A crystal with the wanted effective electron mass among crystals that contain cadmium

The task is to find, among 9 crystals that contain cadmium, one with an effective electron mass of 0.083 mₑ within 0.020 mₑ. The effective electron mass is calculated with GLLB-SC in GPAW 26.7.0, candidate by candidate. Before these calculations, all structures had been relaxed with PBEsol.

Known band gap of the candidates, from earlier calculations:

| candidate | band gap (eV) |
|---|---|
| Be3CdF8 (C2/m) | 9.3 |
| Zn3CdTe4 (Cm) | 1.8 |
| Cd6Te5Se (Cm) | 1.3 |
| SrZnCdAs2 (P3m1) | 0.5 |
| Zn2Cd2SeS3 (Cm) | 2.3 |
| ZnCd3Se3S (Cm) | 1.6 |
| Cd3Te2S (Imm2) | 1.3 |
| ZnCd3SeS3 (Cm) | 2.2 |
| ZnCd3F8 (Cmmm) | 5.9 |

Among crystals that contain cadmium, a larger band gap has mostly gone with a larger effective electron mass in earlier results, and the choice follows this.

Zn2Cd2SeS3 comes first and gives 0.169 mₑ.

The result is above the target, so the next candidate has a smaller band gap. Cd6Te5Se, at 1.3 eV, gives 0.092 mₑ.

This crystal fits the target within tolerance, so the search stops here.